## Matching the minimum direct gap of BiIO (P4/nmm) to a target through the biaxial strain in the (001) plane

Question: which biaxial strain in the (001) plane gives BiIO (P4/nmm) a minimum direct gap of 1.76 eV, to within 0.02 eV? Runs with VASP 6.6.1 at the PBE+D3(BJ) level settle it. The possible settings are -0.8, 0, +0.8 and +1.6 %, and no others.

First result: 1.86 eV, at 0 %.

Since the value is too high and one run leaves the direction open, we test +0.8 % and get 1.76 eV.

This lies close enough to the target of 1.76 eV, and the search is complete after two runs.